The strain along [0001] under uniaxial stress is sought at which GaAl3N4 (P3m1) has a band gap of 3.16 eV within 0.01 eV. Each run is a WC calculation in Quantum ESPRESSO 7.5. Structures had been relaxed with PBEsol before these calculations. The accessible settings are limited to -1.6, -0.8, 0, +0.8 and +1.6 %.

First run: +1.6 %, with 3.08 eV. Since the first run, at an extreme setting, came out too low, only the settings on one side remain. Setting +0.8 % follows and gives 3.16 eV. The target 3.16 eV is met within the tolerance, which ends the search after two runs.